**Search among films with (100) faces for a target electron affinity**

Sought is the crystal among 12 films with (100) faces with an electron affinity of 1.4 eV, within 0.1 eV. The electron affinity is calculated one candidate at a time with PBE0@PBE in GPAW 26.7.0. Relaxation of the crystal structures had been carried out with PBEsol in advance. The band gap of each candidate is known from earlier calculations and is listed below.

```
candidate      crystal structure    film  band gap (eV)
BaLiTeF(100)              P4/nmm   4.5 Å           3.65
GeO2(100)               P4_12_12   7.5 Å           5.37
KLiZnS2(100)               I-4m2   5.9 Å           3.06
LaSbO4(100)                 Pbcn   8.1 Å           4.94
NaMgF3(100)                 Pnma  11.0 Å           8.88
Li3PS4(100)                I-42m   5.5 Å           4.61
K2S3(100)                 Cmc2_1  10.7 Å           3.24
AlNO4(100)                  P2_1   3.9 Å           7.93
HfO2(100)               I4_1/amd   6.0 Å           6.59
Al2GaP2N(100)               Imm2   7.2 Å           2.24
GaAlN2(100)                P-4m2  11.0 Å           4.04
ZnGeN2(100)               Pna2_1  13.6 Å           3.14
```

Earlier results for films with (100) faces show that those with a larger band gap mostly have a smaller electron affinity. This is used to guide the choice of candidates. The first candidate is KLiZnS2(100), with an electron affinity of 2.6 eV. Too high. A larger band gap is chosen next, that of GeO2(100) (5.37 eV), which yields 4.0 eV. The result for GeO2(100) moved away from the target, against the rule of thumb, so the band gap is not all that counts. The search is continued. Since the value is too high, AlNO4(100) is calculated next for its larger band gap of 7.93 eV. The result is 1.8 eV. A linear estimate from the last two results places the target near a band gap of 8.40 eV. The closest remaining candidate, NaMgF3(100) at 8.88 eV, yields 1.5 eV. The crystal sought is thus identified after four runs.